We want the mean nearest-neighbour distance of MoC (P6_3/mmc) to come to 2.1853 Å, give or take 0.0010 Å, by changing the pressure. Each run is a calculation with r2SCAN+SOC in the unnamed code. Only the following settings are available for runs: 0, 4, 8 and 12 GPa.

A first calculation at 0 GPa yields 2.1929 Å. Because pressure usually brings the atoms closer together, a result that is too high points toward 8 GPa. Running at 8 GPa, we obtain 2.1777 Å. A straight line through the last two runs reaches the target at about 4.0 GPa. The nearest available setting is 4 GPa, which gives 2.1851 Å. We have reached the target of 2.1853 Å within the tolerance, which ends the search.

For reference, all runs are collected in the following table in the order they were made.

```
pressure (GPa),mean nearest-neighbour distance (Å)
0,2.1929
8,2.1777
4,2.1851
```